At what pressure does the mean nearest-neighbour distance of Pd3Se2 (R32) come to 2.44 Å, within 0.01 Å? Calculations with HSEsol in the unnamed plane-wave code answer this. The available settings are limited to 0, 2.5, 5, 7.5 and 10 GPa.

Our first try is at 0 GPa, which gives 2.51 Å. Our current value is too high, and pressure usually brings the atoms closer together. The search therefore moves to 5 GPa, which gives 2.47 Å. We are heading in the right direction, just not far enough yet. At 7.5 GPa the result is 2.46 Å. Drawing a straight line through the last two results, we expect the target near 12.5 GPa. We take the closest available setting, 10 GPa, and get 2.44 Å. The result falls within the tolerance, so the search is finished after four runs.